# The strain along [010] under uniaxial stress required for a prescribed volume per atom in TaNbO5 (C2/m)

At which strain along [010] under uniaxial stress does TaNbO5 (C2/m) attain a volume per atom of 14.33 Å³ within 0.02 Å³? I address this question with PBE in VASP 6.6.1. The settings available to me were -2, -1, 0, +1 and +2 %, and I have no results in between.

At 0 %, the first calculation yields 14.10 Å³.

At this point my result was too low. It is known that stretching a crystal usually gives it more volume, so the next setting I chose was +1 %, and it yielded 14.22 Å³.

A straight line through the last two runs reaches the target at about +1.9 %. The nearest available setting is +2 %, which gives 14.34 Å³.

This is close enough to 14.33 Å³ to meet the tolerance, and I stopped there.